# The volume per atom of Mo4Se3S5 (P3m1) versus the biaxial strain in the (0001) plane, and where it meets the target

To find the biaxial strain in the (0001) plane at which the volume per atom of Mo4Se3S5 (P3m1) comes to 17.6 Å³ (within 0.1 Å³), I ran PET-OMat-S+D3(BJ) calculations in UPET. Runs were only possible at -2.4, -1.2, 0, +1.2 and +2.4 %, so the answer is limited to those points.

At 0 %, the first calculation comes out at 18.3 Å³.

The value so far is too high. Since stretching a crystal usually gives it more volume, the next setting to try is -1.2 %, which gave 17.9 Å³.

A straight line through the last two runs reaches the target at about -2.1 %. The nearest available setting is -2.4 %, which gives 17.6 Å³.

Close enough: the result is within tolerance, and three runs were needed in total.